The task is to find the biaxial strain in the (001) plane that brings the volume per atom of LaIrGe3 (I4mm) to 19.72 Å³, within 0.03 Å³. Each run is an r2SCAN calculation in VASP. Runs are available only at -1, 0, +1 and +2 %.

We begin at 0 %. The result is 19.98 Å³.

So far the value is too high. We know that stretching a crystal usually gives it more volume. The search therefore moves to -1 %. The result is 19.73 Å³.

With 19.73 Å³ at -1 %, the target of 19.72 Å³ is met. The search ends after two runs.